**Finding a crystal with a given net spin moment per atom among films with (110) faces that contain nickel**

Using WC in SIESTA 5.4.2, we calculate the net spin moment per atom of 8 films with (110) faces that contain nickel one at a time until we find one that reaches 1.39 μB within 0.06 μB. The crystal structures used here had been relaxed beforehand with PBEsol.

Each candidate's density of states near the Fermi level is already available from earlier calculations, and the table below sets these values out.

\begin{tabular}{lrrr}
\hline
candidate & crystal structure & film & DOS within 0.2 eV of the Fermi level (states/eV per atom) \\
\hline
Fe5Co4Ni(110) & P4/mmm & 7.9 Å & 0.69 \\
CoNiPd2(110) & Pmm2 & 8.5 Å & 1.19 \\
Fe2Ni3Pt(110) & P4/mmm & 7.3 Å & 1.09 \\
Ni3Pd(110) & Pmmm & 8.3 Å & 1.72 \\
Fe2CoNi(110) & P4/mmm & 4.1 Å & 0.73 \\
CoNi2Cu(110) & Pmm2 & 6.0 Å & 1.25 \\
Fe5CoNi4(110) & P2/m & 8.5 Å & 0.94 \\
CoNi3B2(110) & Fmm2 & 3.6 Å & 0.91 \\
\hline
\end{tabular}

Earlier results for films with (110) faces that contain nickel show that those with a higher density of states near the Fermi level mostly have a smaller net spin moment per atom, and this guides our choice among the candidates.

The first candidate is Ni3Pd(110), and the calculation gives a net spin moment per atom of 0.61 μB. Since the value is too low, the search turns to a lower density of states near the Fermi level, choosing CoNi2Cu(110) (1.25 states/eV per atom). It gives 0.77 μB. As the last result is too low, we pick Fe5CoNi4(110), whose density of states near the Fermi level of 0.94 states/eV per atom is lower, and find 1.79 μB. If we draw a straight line through the last two results, the target falls at a density of states near the Fermi level of roughly 1.06 states/eV per atom. The closest remaining candidate is Fe2Ni3Pt(110), at 1.09 states/eV per atom, which yields 1.32 μB. So the search comes to an end without finding the crystal. If the guiding rule holds, its density of states near the Fermi level ought to lie between 0.94 states/eV per atom and 1.09 states/eV per atom, and the results gathered so far agree with that, but no candidate we have not yet tried has a density of states near the Fermi level in this range. The closest value we obtained was 1.32 μB, for Fe2Ni3Pt(110).